We have 10 crystals that contain vanadium, and we want to find one with a density of 6.686 g/cm³, within 0.300 g/cm³. The density is calculated with PBEsol in VASP, one candidate at a time.

The following table gives the mean atomic mass of each candidate. These values are known before the search begins.

```
candidate  structure  mean atomic mass (u)
ZrHfV2Si4       Pmmm                  60.5
Ba2ZrVO6      P4/mmm                  51.3
TiVSi4        P2_1/m                  35.2
TaVCo6         P-6m2                  73.2
HfV2B6          R-3m                  38.4
Ti3VAl2C2       P3m1                  34.1
V2CoNiSi2        R3m                  45.9
VGaPb2O6      P4/mmm                  63.1
Ta2V2WC5        R-3m                  70.8
TaVIr2O8        Cmm2                  62.0
```

When we choose among the candidates, a pattern from earlier results helps. In crystals that contain vanadium, those with a higher mean atomic mass mostly also have a higher density.

First we take V2CoNiSi2, for which the density is 5.849 g/cm³. Too low. So the next pick has a higher mean atomic mass. Ba2ZrVO6, with 51.3 u, gives 6.418 g/cm³. That is within the tolerance, which means we have found the crystal we wanted.